The question here is at which share of Ta replaced by Mo the volume per atom of TaSiGe (I4mm) reaches 15.299 Å³, within 0.060 Å³. We answer it with PBE calculations in the unnamed plane-wave code. Calculations are possible at 0, 25, 50, 75 and 100 %, and at no other settings.

Our first setting is 100 %, which gives 14.464 Å³. With the first run at the end of the range already too low, every remaining candidate lies on one side. The workflow picks 75 % and obtains 14.758 Å³. A straight line through the last two runs reaches the target at about 29 %. The nearest available setting is 25 %, which gives 15.319 Å³. The result falls within the tolerance, which completes the search.

The table below lists every run described above, in the order they were carried out.

| share replaced (%) | volume per atom (Å³) |
|---|---|
| 100 | 14.464 |
| 75 | 14.758 |
| 25 | 15.319 |